Target: a minimum direct gap of 1.36 eV, within 0.30 eV, among 10 crystals that contain silicon. Each candidate is calculated in turn with GLLB-SC in GPAW. All geometries come from an earlier relaxation with r2SCAN. Known values of mean atomic mass for all candidates are given in the following table.

| candidate | structure | mean atomic mass (u) |
|---|---|---|
| Si2SnO6 | C2/c | 30.1 |
| Si3Ge | Cmcm | 39.2 |
| ZrSi7C8 | P3m1 | 24.0 |
| SiS2 | I-42d | 30.7 |
| SiC | zinc blende | 20.0 |
| Si9Ge | I-4 | 32.5 |
| Si2GeSnO8 | C2 | 31.3 |
| K6Si2O7 | P2_1/c | 26.9 |
| Si5Ge | Pmma | 35.5 |
| ZrSi3O8 | P3 | 25.3 |

Guided by earlier results for crystals that contain silicon, where a higher mean atomic mass mostly came with a smaller minimum direct gap, the search picks candidates accordingly.

The first candidate is Si9Ge, and its minimum direct gap comes out as 1.69 eV.

The value is above target. A higher mean atomic mass should help, so Si5Ge (mean atomic mass 35.5 u) was run next and gives 1.11 eV.

This is the crystal the search was looking for, so it ends here.